Screening films with (11-20) faces for a target ionisation energy

Which of 11 films with (11-20) faces reaches an ionisation energy of 6.63 eV, within 0.06 eV? To answer this, the ionisation energy is computed with WC in Quantum ESPRESSO for one candidate at a time. The structures used here were relaxed beforehand with r2SCAN, a separate method from the one used for the properties.

Earlier calculations already provide the band gap for every candidate, and these values are collected in the following table.

| candidate | crystal structure | film | band gap (eV) |
|---|---|---|---|
| ZnCdHgTe3(11-20) | P3m1 | 9.0 Å | 1.15 |
| MgCdS2(11-20) | P3m1 | 8.2 Å | 2.43 |
| Cd2HgS3(11-20) | P3m1 | 8.3 Å | 1.23 |
| AlInSbP(11-20) | P3m1 | 8.5 Å | 1.27 |
| RbBrO3(11-20) | R3m | 12.3 Å | 4.15 |
| ZnCdTe2(11-20) | P3m1 | 8.8 Å | 1.75 |
| ZnHgSe2(11-20) | R3m | 10.4 Å | 0.80 |
| MgGeSb2(11-20) | P3m1 | 4.4 Å | 0.84 |
| SiSn(11-20) | wurtzite | 8.4 Å, H-capped | 1.44 |
| AgHF2(11-20) | R-3m | 9.2 Å | 1.81 |
| SnPb4TeS4(11-20) | R3m | 4.2 Å | 1.35 |

Earlier results for films with (11-20) faces indicate that a larger band gap mostly goes with a higher ionisation energy, and the workflow uses this to choose among the candidates.

The search starts with MgGeSb2(11-20), and the calculation gives 5.12 eV. This is too low, so the next candidate should have a larger band gap. The choice is MgCdS2(11-20), whose band gap is 2.43 eV, and it gives 6.32 eV. With the last result too low, RbBrO3(11-20) is chosen next for its larger band gap of 4.15 eV. Its calculation gives 6.61 eV. This crystal satisfies the target within the tolerance, which ends the search after three runs.